This search looks through 15 sheets that contain tellurium for a minimum direct gap of 1.49 eV, within 0.03 eV. I ran PBE+D3(BJ) calculations in GPAW for one candidate after another. The table below gives the mean nearest-neighbour distance of each candidate, taken from earlier calculations.

| candidate | form | mean nearest-neighbour distance (Å) |
|---|---|---|
| WMoTe4 | single layer | 2.735 |
| In2Sb2Te3Se3 | single layer | 2.822 |
| CdPbTe2 | 2 layers | 2.886 |
| MoTe4Br | single layer | 2.772 |
| InTe | parallel, Te over a hollow | 2.815 |
| BiAsTe2Se | 2 layers | 2.910 |
| Bi2Sb4Te6Se3 | single layer | 2.980 |
| Mo5Te3Se7 | 2 layers | 2.564 |
| Ga2In2TeSe3 | single layer | 2.547 |
| Sb2TeSe2 | 3 layers | 2.905 |
| WTeS | 5 layers | 2.521 |
| WTeSe | turned 180°, Te over W | 2.603 |
| ZnPbTeSe | single layer | 2.694 |
| BiSbTe2Se | parallel, Te over Se | 3.008 |
| Mo2TeSe3 | 2 layers | 2.558 |

To choose among the candidates, I rely on earlier results for sheets that contain tellurium, which show that those with a larger mean nearest-neighbour distance mostly have a smaller minimum direct gap. Starting candidate: WTeSe, result 0.97 eV. The result is below the target. Next came Ga2In2TeSe3, with a smaller mean nearest-neighbour distance of 2.547 Å, which gave 1.17 eV. Since the value falls short of the target, I took WTeS, whose mean nearest-neighbour distance is smaller at 2.521 Å. The result was 1.48 eV. This is the crystal the search was meant to find, and no further candidates need checking.